Search over biaxial strain in the (001) plane for a target density in Sc5InN6 (C2/m)

We search for the biaxial strain in the (001) plane at which the density of Sc5InN6 (C2/m) reaches 4.861 g/cm³ within 0.010 g/cm³, computing each run with PBE in VASP 6.6.1. Runs are possible only at -1.6, -0.8, 0, +0.8 and +1.6 %, and the search therefore stays within this set.

Starting at 0 %, we find 4.973 g/cm³. So far the value is too high. We know that stretching a crystal usually lowers its density. The next run therefore uses +1.6 % and returns 4.868 g/cm³. With this result inside the tolerance around the target of 4.861 g/cm³, the search concludes after two runs.